This search asks at which share of As replaced by Sb the lattice parameter c of Al5GaAs5P (Pm) reaches 9.8714 Å, within 0.0300 Å. PET-OMat-S calculations in UPET answer it. The data set contains runs at 0, 40, 60, 80 and 100 % only.

The first run, at 60 %, gives 10.2859 Å. Since the value is too high and one run gives no direction, the next run goes to 40 %. It returns 10.1539 Å.

The direction is right but the step is too small. A run further on, at 0 %, gives 9.8658 Å. This value falls within the tolerance of the target, so the search ends here after three runs.